The question is at which pressure the mean nearest-neighbour distance of Al2PN (P3m1) reaches 2.0269 Å, within 0.0010 Å. Calculations with LDA in VASP 6.6.1 provide the answer. Only the settings 0, 1.5, 3, 4.5 and 6 GPa can be examined, as the runs are restricted to these values.

At 4.5 GPa, the initial run yields 2.0090 Å. It is known that pressure usually brings the atoms closer together. As the result so far was too low, the search continued with 1.5 GPa, yielding 2.0205 Å. A linear estimate based on the two most recent runs places the target near -0.2 GPa, so the next calculation is made at 0 GPa, the closest available setting. It yields 2.0266 Å. This is close enough to the target of 2.0269 Å, and the search ended after three runs.